Aim of this experiment: find, among 12 crystals of space group P1, one with a band gap of 4.85 eV (tolerance 0.20 eV). Method: HSE06 in VASP, one candidate after the other. We took the crystal structures from an earlier relaxation with PBEsol.

For every candidate, the mean atomic mass is known beforehand. It is given in the following table.

| candidate | mean atomic mass (u) |
|---|---|
| Zr2HfSi3N8 | 39.8 |
| ScAlGa4In2O12 | 38.6 |
| PdPtTeSeS2 | 95.4 |
| Cd2GeSnP4 | 67.5 |
| La8Se3S5O4 | 78.6 |
| Si2GeSnO8 | 31.3 |
| Al3InB2N6 | 25.1 |
| K4Zn3CdO6 | 40.1 |
| Sc2GeTe2Se2 | 82.2 |
| La2YScBe4O10 | 33.8 |
| K4ZnCd3O6 | 46.8 |
| Si3GeAs4O2 | 48.9 |

Among crystals of space group P1, a higher mean atomic mass mostly goes with a smaller band gap, as earlier results show. We use this to choose which candidate to calculate.

1. Run 1: Zr2HfSi3N8, which gives 3.78 eV.
2. That is too low, so a crystal with a lower mean atomic mass is next: Si2GeSnO8, with a mean atomic mass of 31.3 u. It gives 4.84 eV.

This crystal is therefore the one we were looking for, and the search ends after two runs.